### Sc4AlGaN6 (C2/m): the biaxial strain in the (001) plane that gives a chosen density

The question here is the biaxial strain in the (001) plane at which the density of Sc4AlGaN6 (C2/m) comes to 4.73 g/cm³, within 0.01 g/cm³. It is answered by calculations with PBEsol in the unnamed plane-wave code. Calculations can be done at 0, +0.8, +1.6 and +2.4 % and at no other setting.

The first run, at 0 %, gives 4.77 g/cm³.

It is known that stretching a crystal usually lowers its density. With the current value too high, the search continues at +0.8 %, which yields 4.71 g/cm³.

Since 0 % and +0.8 % are neighbours and their results bracket 4.73 g/cm³ without either falling within the tolerance, the search stops here. Of the two, +0.8 % is closer, at 4.71 g/cm³, and a straight line between them meets the target at about +0.53 %.